Using r2SCAN+rVV10 in VASP 6.6.1, we calculate the band gap of 9 crystals that contain scandium in sequence until one reaches 1.63 eV within 0.07 eV. The table lists the formation energy for every candidate, taken from previous calculations.

| candidate | formation energy (eV/atom) |
|---|---|
| ScGe2SbTe5 (R3m) | -0.433 |
| ScGeSbTe4 (R3m) | -0.550 |
| YScInN3 (Imm2) | -1.430 |
| ScAgBr4 (P2/m) | -1.618 |
| ScInN2 (R-3m) | -1.135 |
| ScPbPBr2 (P-6m2) | -0.844 |
| ScInN2 (P4/mmm) | -1.105 |
| Sc4Te2Se3S (Cm) | -1.765 |
| Sc2GeTe4 (R-3m) | -0.363 |

Guided by earlier results for crystals that contain scandium, in which the band gap is mostly smaller where the formation energy is higher, the search proceeds accordingly.

The first candidate is ScInN2 (P4/mmm), with a band gap of 1.02 eV. The value is too low. Next comes YScInN3, with a lower formation energy of -1.430 eV/atom, giving 1.59 eV. With the target of 1.63 eV met, this crystal is the one sought, found after two runs.